For AlSb (wurtzite), the biaxial strain in the (0001) plane is adjusted until the band gap comes to 0.60 eV, within 0.02 eV. The band gap is calculated with PBEsol in VASP. Runs are available only at -4.5, -3, -1.5 and 0 %.

The search starts at -3 %. The result is 0.79 eV. This lies above the target. A single run cannot show the trend, so the next run is at 0 %. The result is 0.96 eV. The last step went the wrong way. The next run is at -4.5 %, on the other side. It gives 0.60 eV. No further runs are needed. The tolerance is met.